The task is to find, among 8 crystals that contain mercury, one with a shear modulus of 23.57 GPa, give or take 0.50 GPa. Each candidate is calculated in turn with Stillinger-Weber in LAMMPS 22 Jul 2025.

Earlier calculations already give the volume per atom of each candidate. The table below lists them.

```
candidate,structure,volume per atom (Å³)
Zn7HgSe4S4,Pm,22.058
CdHgS2,Cm,24.983
CdHg2Se3,C222,27.992
Zn3HgTe4,Cm,29.618
ZnHg3Se4,P3m1,26.626
Zn2CdHgS4,P-42m,22.237
Zn3Hg3TeSe5,P31m,26.283
Hg6Te2Se3S,P3m1,29.312
```

The choice of candidates draws on a trend seen in crystals that contain mercury. There, a larger volume per atom mostly goes with a lower shear modulus.

1. The first calculation is for Hg6Te2Se3S. It yields 16.68 GPa.
2. The result is too low. The next pick is ZnHg3Se4, with a smaller volume per atom of 26.626 Å³. It returns 20.23 GPa.
3. Drawing a straight line through the last two results suggests a volume per atom of about 24.099 Å³. Next is CdHgS2, which comes nearest with 24.983 Å³. It returns 32.22 GPa.
4. The last two results define a straight line. It reaches the target at a volume per atom of roughly 26.168 Å³. Zn3Hg3TeSe5, at 26.283 Å³, is the nearest candidate left, and it gives 23.88 GPa.

This crystal matches 23.57 GPa closely enough. The search is over.